# Locating the biaxial strain in the (11-20) plane that yields the required mean nearest-neighbour distance in GaSe (P-6m2)

The mean nearest-neighbour distance of GaSe (P-6m2) is calculated at several values of biaxial strain in the (11-20) plane with PET-MAD-S 1.6+D3(BJ) in UPET 0.3.1, until it reaches 2.4392 Å to within 0.0010 Å. Calculations are available only at -2, -1, 0, +1 and +2 %.

The search begins at 0 %, which gives 2.4473 Å. At this stage the result is too high. It is known that stretching a crystal usually moves its atoms apart, so the search moved to −2 %, which gave 2.4310 Å. A linear estimate from the last two runs puts the target at roughly −1.0 %. The closest setting available is −1 %, and it gives 2.4394 Å. This lies within the tolerance, so the search ends here.